At which biaxial strain in the (001) plane does the in-plane stress of ZrO2 (P2_1/c) come to -3.22 GPa, within 0.70 GPa? Calculations with PET-OMat-S in UPET give the answer. Calculations are available only at the following settings: -2, -1, +1 and +2 %.

The search begins with a run at +1 %. The result is 3.45 GPa.

We know that more stretching needs more tensile stress. With the value too high, the next run uses -1 % and gives -3.55 GPa. This is within the tolerance, so the search stops here.